This memo describes a search for the strain along [110] under uniaxial stress at which AlInCu2Te4 (I-4) has a uniaxial stress of -1.671 GPa, within 0.200 GPa. Each run is a calculation with PBEsol in GPAW 26.7.0. Calculations can be run only at the following settings: -2.4, -1.2, +1.2 and +2.4 %.

At +1.2 %, the first calculation gives 0.751 GPa.

With the result too high, the choice of the next setting follows from the fact that more stretching needs more tensile stress. Running -2.4 % gives -1.586 GPa. With this result inside the tolerance, the search for -1.671 GPa is complete after two runs.